The Young's modulus of crystals of three elements and the search for a target value

The aim is to find, among 16 crystals of three elements, a crystal whose Young's modulus is 335 GPa within 10 GPa. Each candidate is calculated in turn with GFN1-xTB in tblite 0.8.0.

The following values of mean nearest-neighbour distance for the candidates come from earlier calculations.

| candidate | structure | mean nearest-neighbour distance (Å) |
|---|---|---|
| LiAg3I4 | C2/m | 3.000 |
| Al2AsP | I-42d | 2.389 |
| AlGa2P3 | P3m1 | 2.420 |
| AlB4N5 | R3m | 1.584 |
| TaSi3Ge4 | P-4m2 | 2.431 |
| Cu2ICl | R-3m | 2.697 |
| Al3AsP2 | P-4m2 | 2.395 |
| Ga2InP3 | P6_3mc | 2.449 |
| Si5Ge6Sn | Pmm2 | 2.465 |
| Si4GeSn | C222 | 2.451 |
| Al5AsP4 | I-4m2 | 2.399 |
| In7As2P5 | Imm2 | 2.586 |
| Ga5SbAs4 | Cm | 2.511 |
| Si5PbN8 | F-43m | 1.904 |
| AlIn4P5 | R3m | 2.523 |
| Al8AsP7 | Pmm2 | 2.397 |

Earlier results for crystals of three elements link mean nearest-neighbour distance and Young's modulus: where the mean nearest-neighbour distance is larger, the Young's modulus is mostly lower. This rule guides the search.

First up is AlB4N5, with a result of 510 GPa. That is too high, so a crystal with a larger mean nearest-neighbour distance comes next: Si5PbN8, with 1.904 Å. It gives 334 GPa. This crystal is the one that was looked for, so the search ends here.